## Biaxial strain in the (001) plane as a means of setting the density of CdO (rock salt)

Using VASP 6.6.1 and PBEsol, a series of runs was performed on CdO (rock salt) to locate the biaxial strain in the (001) plane at which its density equals 8.05 g/cm³ within 0.01 g/cm³. The setting may take the values -1.6, -0.8, 0, +0.8 and +1.6 % and no others.

The first run, at 0 %, gives 8.18 g/cm³. The result up to this point is too high. Given that stretching a crystal usually lowers its density, the setting +0.8 % is taken next, and it gives 8.11 g/cm³. A linear estimate from the last two results places the target near +1.49 %, so the next run is made at +1.6 %, yielding 8.05 g/cm³. This result is close enough to the target, within the stated tolerance, and the search ends at this point.